## Finding the strain along [0001] under uniaxial stress at which Ti2CN (P3m1) reaches a given transverse strain

For Ti2CN (P3m1), the strain along [0001] under uniaxial stress was sought at which the transverse strain equalled -0.49 % to within 0.05 %. The runs used PBE in Quantum ESPRESSO 7.5. Runs were possible only at the following settings: -2.4, -1.2, +1.2 and +2.4 %.

Starting at +1.2 %, the calculated value was -0.25 %. At this point the result was too high. It is known that a crystal that is stretched in one direction usually shrinks across it. The search therefore moved to +2.4 %, which gave -0.49 %. With the result within the tolerance around the target of -0.49 %, the search was complete after two runs.